Density of WMoSe2S2 (P-6m2) as a function of biaxial strain in the (0001) plane

At which biaxial strain in the (0001) plane does the density of WMoSe2S2 (P-6m2) come to 7.315 g/cm³, within 0.040 g/cm³? Runs with PBE+D3(BJ) in GPAW were made to find out. The set of settings was fixed in advance at -3, -1.5, 0, +1.5 and +3 %, so runs could be made at these values only.

The run at 0 % came first and gave 7.520 g/cm³. The result up to this point was too high, and stretching a crystal usually lowers its density. The search therefore went on with +1.5 %, which gave 7.339 g/cm³. This was close enough to 7.315 g/cm³, and the search was closed after two runs.